### A target effective electron mass among crystals of space group Imma

Which of these 11 crystals of space group Imma has an effective electron mass of 0.52 mₑ, give or take 0.01 mₑ? We go through them one by one, computing the effective electron mass with r2SCAN in VASP 6.6.1. From earlier calculations we already know the band gap of each candidate, which is listed here:

| candidate | band gap (eV) |
|---|---|
| TiSnS4 | 0.292 |
| Cd2SnO4 | 0.800 |
| ScAlO3 | 3.998 |
| Sr3SiS | 0.804 |
| LiPTeO6 | 2.581 |
| PdPbS2 | 0.416 |
| ZrSnS4 | 0.684 |
| HfSnS4 | 0.750 |
| SrSnO3 | 2.502 |
| Hf2GeN4 | 1.359 |
| LiBiTeO6 | 0.747 |

For crystals of space group Imma, earlier results show that the band gap and the effective electron mass mostly rise together, with a larger band gap going along with a larger effective electron mass, and that guides the search. The first calculation is for Cd2SnO4, and the result is 0.20 mₑ. The value is too low. The next choice is therefore SrSnO3, which has a larger band gap of 2.502 eV, and its result is 0.33 mₑ. We're below the target, so we pick LiPTeO6, whose band gap of 2.581 eV is larger. That gives 0.52 mₑ. That matches the target of 0.52 mₑ, so this is the crystal the search was after.